The minimum direct gap of MoSe2 (R3m) was calculated with GPAW at the r2SCAN level for several values of the biaxial strain in the (0001) plane, until a value of 1.72 eV was reached within 0.02 eV. All calculations were performed on geometries previously relaxed with PBE+D3(BJ). The search is limited to the values -1, 0, +1 and +2 %, at which calculations can be performed.

The first calculation, performed at 0 %, yielded 1.62 eV. The first result is below the target, so a second point at +1 % was calculated to find the direction of change. A value of 1.52 eV was obtained. A linear estimate from the previous two runs suggests −1.0 %. Accordingly, −1 % was chosen as the nearest available setting, yielding 1.73 eV. The deviation from the target of 1.72 eV is smaller than the tolerance, and the search was stopped at this point.